Goal: a mean nearest-neighbour distance of 2.785 Å for Sc4ZnGa2Ru (R-3m), within 0.004 Å, by tuning the strain along [0001] under uniaxial stress. Calculations: PBEsol in VASP 6.6.1. I can only run the calculations at -2.25, -1.5, -0.75 and 0 %.

First setting tried: 0 %. Result: 2.793 Å.

So far the result is too high. I know that stretching a crystal usually moves its atoms apart, so the next setting to try was −0.75 %. It gave 2.775 Å. I have to stop without a match. The target of 2.785 Å falls between the results for −0.75 % and 0 %, and no setting lies between those two. Neither result is close enough. 0 % comes nearest, at 2.793 Å. Interpolating linearly, the target would be reached at about −0.33 %.